**On the biaxial strain in the (010) plane required for a given minimum direct gap in Al2Ga2InP5 (Imm2)**

The aim is to find the biaxial strain in the (010) plane at which Al2Ga2InP5 (Imm2) has a minimum direct gap of 1.120 eV, to within 0.030 eV. Calculations were carried out with vdW-DF-cx in SIESTA. The setting may take the values -3.6, -2.4, -1.2 and 0 % and no others.

The first run, at 0 %, gives 1.512 eV. With the first run at the outermost setting and its value too high, only settings on the opposite side are left to consider. The next run, at −1.2 %, gives 1.370 eV.

A straight line through the last two runs reaches the target at about −3.3 %. The nearest available setting, −3.6 %, gives 0.845 eV. From a linear estimate based on the last two runs, about −2.3 % is expected to give the target. The calculation is therefore run at −2.4 % and returns 1.126 eV. This agrees with the target of 1.120 eV within the tolerance, and the search ends after four runs.